Finding the pressure that gives H2C4SN (P2_1/c) a set volume per atom

We want to find the pressure at which the volume per atom of H2C4SN (P2_1/c) reaches 9.304 Å³, within 0.100 Å³. We answer this with calculations using r2SCAN+D4 in the unnamed code. The runs are limited to 0, 1.5, 3, 4.5 and 6 GPa.

We start at 0 GPa. The result is 11.589 Å³. The result was too high, so the setting had to change. From physics, pressure lowers the volume per atom. This points to 3 GPa, which gave 10.056 Å³. A linear estimate from the last two runs gives about 4.5 GPa. The closest setting we have is 4.5 GPa. The run there gives 9.657 Å³. Fitting a straight line to the last two runs, we expect the target at about 5.8 GPa. We run at 6 GPa, as close as we can get. The result is 9.348 Å³. This is within the tolerance, and the search is finished.